Task: find the thickness of a film with (001) faces at which Mg2ZnO3 (Immm) has an electron affinity of 2.896 eV ± 0.020 eV, using PBEsol in Quantum ESPRESSO 7.5. Calculations are limited to the settings 4.5, 9, 13.5 and 17.9 Å.

Starting point: 9 Å, giving 2.995 eV. Since one run cannot tell which way lowers the value, the next run is at 17.9 Å, giving 2.853 eV. Since the runs at 9 Å and 17.9 Å bracket the target, we try 13.5 Å in between and get 2.897 eV. The result is close enough to 2.896 eV, and the search ends here.

The following table gives every run described above, listed in the order of execution.

| thickness (Å) | electron affinity (eV) |
|---|---|
| 9 | 2.995 |
| 17.9 | 2.853 |
| 13.5 | 2.897 |